The mean nearest-neighbour distance of Si5SnC6 (Cm) as the share of Si replaced by Ge is varied

At which share of Si replaced by Ge does the mean nearest-neighbour distance of Si5SnC6 (Cm) come to 1.985 Å, within 0.004 Å? We answered this with PET-OMAD-S calculations in UPET 0.3.1. Only 0, 20, 60, 80 and 100 % are available as settings for the runs.

The run at 20 % gives 1.908 Å.

The value is too low, and one run does not show which way to go. A run at 0 % gives 1.898 Å.

Since the result moved away from the target, we tried 80 % instead. It gives 1.957 Å.

The target was not yet reached, so we went on to 100 %. It gives 1.983 Å.

The search ends at 100 %, which gives 1.983 Å. This took four runs.